Search among crystals of three elements for a target electronic permittivity

Which of 11 crystals of three elements has an electronic permittivity of 2.596, within 0.100, is determined with PBEsol in Quantum ESPRESSO, the electronic permittivity being calculated for one candidate at a time. The table below lists the minimum direct gap of the candidates as known from earlier calculations.

| candidate | structure | minimum direct gap (eV) |
|---|---|---|
| NaLiO | P4/nmm | 3.344 |
| SiP2O7 | P6_3/m | 6.061 |
| MgPbO2 | P4/nmm | 1.794 |
| HfTi3O8 | C222 | 2.296 |
| Be3CdF8 | C2/m | 5.201 |
| CaZrO3 | cubic perovskite | 3.578 |
| BaHgO2 | R-3m | 2.695 |
| RbTaO3 | cubic perovskite | 2.515 |
| MgIn2S4 | spinel | 1.731 |
| AlInO3 | P6_3/mmc | 2.659 |
| MgSiN2 | R-3m | 5.136 |

Among crystals of three elements, a lower electronic permittivity is mostly seen where the minimum direct gap is larger, according to earlier results. This guides the selection. An electronic permittivity of 3.666 is obtained for the first candidate, BaHgO2. The result exceeds the target, and a candidate with a larger minimum direct gap is therefore chosen, namely CaZrO3 (3.578 eV). It yields 4.679. Contrary to the rule of thumb, CaZrO3 gives a value further from the target, which shows that the minimum direct gap is not the only factor. The search goes on. Since the target has been exceeded, SiP2O7 is chosen for its larger minimum direct gap of 6.061 eV, and it gives 2.650. This crystal is therefore the one sought, and the search is ended.